Calculations with HSE06, run in VASP, can tell us at which strain along [100] under uniaxial stress the band gap of YScAl2N4 (Pmm2) comes to 1.772 eV, within a tolerance of 0.009 eV. The crystal structures used here had been relaxed beforehand with a different method, PBEsol. The calculations can only be carried out at a fixed set of settings, namely -4.5, -3, -1.5 and 0 %.

We begin at 0 %, which gives 1.833 eV.

The first run already used a setting at one end of the available range, and its result came out too high. That leaves only settings on one side to try, so the next run uses -1.5 %. It gives 1.774 eV.

The value now falls within the accepted range around the target, so the search is complete after two runs.